Searching sheets that contain molybdenum for a target ionisation energy

We look for a crystal among 9 sheets that contain molybdenum with an ionisation energy of 8.6 eV. A result within 0.1 eV counts. Each candidate is calculated on its own with PBE in GPAW. The relaxation of the structures was done beforehand, with PBE+D3(BJ).

The table below lists the band gap of each candidate. These values come from earlier calculations.

| candidate | form | band gap (eV) |
|---|---|---|
| Ta2Mo2O11 | 2 layers | 2.7 |
| WMoS4 | single layer | 1.8 |
| WMoSe4 | 2 layers | 1.1 |
| MoS2 | single layer | 1.8 |
| W2MoS6 | single layer | 1.8 |
| WMoSe2S2 | single layer | 1.5 |
| MoSe2 | turned 180°, Se over Se | 1.4 |
| WMoO4 | 2 layers | 1.0 |
| WMoTe4 | 3 layers | 0.8 |

Earlier results for sheets that contain molybdenum show a trend. Those with a larger band gap mostly have a higher ionisation energy. I used this to choose the next candidate.

For WMoTe4, the first candidate, we get 4.6 eV. Since the result is too low, we look for a larger band gap. WMoS4 has 1.8 eV. Its result is 5.8 eV. The result is below the target. The next candidate should have a larger band gap. We choose Ta2Mo2O11, at 2.7 eV. It gives 8.6 eV. This result is within the tolerance, so the search is over. This is the crystal we wanted.